The target is a density of 4.390 g/cm³, within 0.200 g/cm³. The candidates are 10 crystals of space group Pm. They are calculated one after the other with MACE-MPA-0 in MACE.

Each candidate's mean atomic mass is already available. The table shows it:

\begin{tabular}{lr}
\hline
candidate & mean atomic mass (u) \\
\hline
CoIr3Si4 & 93 \\
HfTi2Co3SiGe2 & 69 \\
ZnCd2NiSe4 & 83 \\
Ba2SrPb3O9 & 75 \\
TiNb2WO8 & 45 \\
Mg3CoO4 & 24 \\
TiWO5 & 45 \\
ZrHfSi2 & 81 \\
MgSnO2 & 44 \\
AlGaAsP & 51 \\
\hline
\end{tabular}

The choice is guided by earlier results. For crystals of space group Pm, a higher mean atomic mass mostly means a higher density.

TiWO5 is calculated first and gives 5.926 g/cm³.

The result is above the target, so we pick a crystal with a lower mean atomic mass. This is Mg3CoO4, with 24 u. It yields 3.341 g/cm³.

The value falls short. A higher mean atomic mass should help, so MgSnO2 (44 u) is next. It gives 4.324 g/cm³.

Its result lies within the tolerance of the target value, 4.390 g/cm³. This crystal is the one sought.